Calculations with PBEsol in VASP determine the mean nearest-neighbour distance of 11 crystals that contain iron, one at a time, until one comes to 2.1463 Å, within 0.0200 Å.

Below, each candidate is listed with its known mean atomic mass.

| candidate | structure | mean atomic mass (u) |
|---|---|---|
| Fe6SiPb | R-3m | 71.29 |
| Fe2Ni5Pt | Cmmm | 75.03 |
| Fe2NiIr | P2/m | 90.65 |
| CrFe3 | R-3m | 54.88 |
| FeNi3PtIr3 | P-4m2 | 125.46 |
| Fe5Co2Ni3 | P2/m | 57.32 |
| Be2Fe | P6_3/mmc | 24.62 |
| FeCo3 | Cu3Au type | 58.16 |
| Mn2Fe3Co | P3m1 | 56.06 |
| Fe3NiN | Pm-3m | 48.05 |
| FePd6Pt | Cmcm | 111.18 |

Among crystals that contain iron, a higher mean atomic mass has mostly gone with a larger mean nearest-neighbour distance in earlier results. The search uses this to pick the next candidate. First, Fe5Co2Ni3 is calculated: 2.4702 Å. The result exceeds the target. Be2Fe, whose mean atomic mass is lower at 24.62 u, follows and gives 2.1550 Å. This crystal meets the target of 2.1463 Å, so the search stops here.